### TiO2 (P4_2/mnm): setting the maximum zone-centre phonon frequency without LO shift through the choice of biaxial strain in the (001) plane

The question is at which biaxial strain in the (001) plane the maximum zone-centre phonon frequency without LO shift of TiO2 (P4_2/mnm) reaches 794 cm⁻¹, within 2 cm⁻¹. I approached it with r2SCAN calculations in the unnamed code. Please keep in mind that only -1, -0.5, 0, +0.5 and +1 % can be computed. Intermediate settings are not accessible.

At −0.5 %, the calculation gives 821 cm⁻¹. Too high, but with only one run the direction is unknown. A run at 0 % gave 812 cm⁻¹. Drawing a straight line through the two most recent points puts the target near +1.00 %, so the next run is at +1 %, the closest setting available, and it yields 794 cm⁻¹. This lies within the tolerance, so the search ends here.